The search here runs through 11 films with (110) faces, looking for a band gap of 3.876 eV within 0.100 eV. Each candidate is calculated in turn with r2SCAN+rVV10, using the unnamed plane-wave code. Each candidate's mean nearest-neighbour distance has been calculated before, and the values are listed below.

```
candidate       crystal structure    film  mean nearest-neighbour distance (Å)
AlWO4(110)                   C2/m   9.7 Å                                1.854
BP(110)               zinc blende  20.9 Å                                1.946
TiO2(110)                  rutile   6.4 Å                                1.846
LaNiBi(110)          half-Heusler  11.7 Å                                2.696
AlN(110)              zinc blende  13.9 Å                                1.857
Pb7SeS6(110)                 C2/m   8.3 Å                                2.711
YPO4(110)                I4_1/amd  12.2 Å                                1.665
ScAl2GaP4(110)             P4/mmm  12.9 Å                                2.492
GaP(110)              zinc blende  15.6 Å                                2.338
Cu4SeO(110)                 P-43m  13.2 Å                                1.964
PbTe(110)               rock salt  18.1 Å                                3.095
```

Earlier results for films with (110) faces show that those with a larger mean nearest-neighbour distance mostly have a smaller band gap, which helps guide the choice.

The search starts with LaNiBi(110), which gives 0.184 eV. Below the target, then. Next in line is YPO4(110), chosen for its smaller mean nearest-neighbour distance of 1.665 Å, and it gives 5.442 eV. Going by a straight line through the last two results, the target should sit at a mean nearest-neighbour distance of about 1.972 Å. Next comes Cu4SeO(110) (1.964 Å), giving 0.527 eV. A straight line through the last two results puts the target at a mean nearest-neighbour distance of about 1.760 Å. Of the candidates left, TiO2(110) comes nearest (1.846 Å), and it gives 2.821 eV. In the end, no crystal turned up. Between 1.665 Å and 1.846 Å is where the mean nearest-neighbour distance of the sought crystal ought to fall, according to both the rule behind the search and the values obtained so far, but every candidate not yet tried lies outside that band. The best near miss was TiO2(110), at 2.821 eV.